A search among crystals that contain aluminium for a chosen formation energy

Among 12 crystals that contain aluminium, we look for a formation energy of -0.519 eV/atom, within 0.030 eV/atom. Calculations with PBEsol in VASP test the candidates one after another.

From earlier calculations, we already have the volume per atom for each candidate:

```
candidate       structure  volume per atom (Å³)
Al4CoPtRu2         P4/mmm                 12.97
Al3In2N5              R3m                 12.39
Al2Pt        antifluorite                 17.08
Al2AsP                 Cm                 21.65
GaAlN2                 C2                 10.53
ScMn2AlAs            I4mm                 15.26
ScAl2GaN4            P2/m                  9.32
Ta2Al8NiCu         P4/mmm                 18.42
Al3In2Sb2N3            Cm                 18.43
TiAlTlAs2           P-4m2                 24.66
AlOs2W            Heusler                 14.28
Al4AsP3              P3m1                 21.06
```

Earlier results for crystals that contain aluminium show a trend. Those with a larger volume per atom mostly have a higher formation energy. This guides the choice. The first candidate is Al2Pt. Its formation energy comes out at -0.876 eV/atom. This falls short. A larger volume per atom should help, so Al2AsP is tried. Its volume per atom is 21.65 Å³, its result -0.500 eV/atom. That is close enough to -0.519 eV/atom. The search ends after two runs.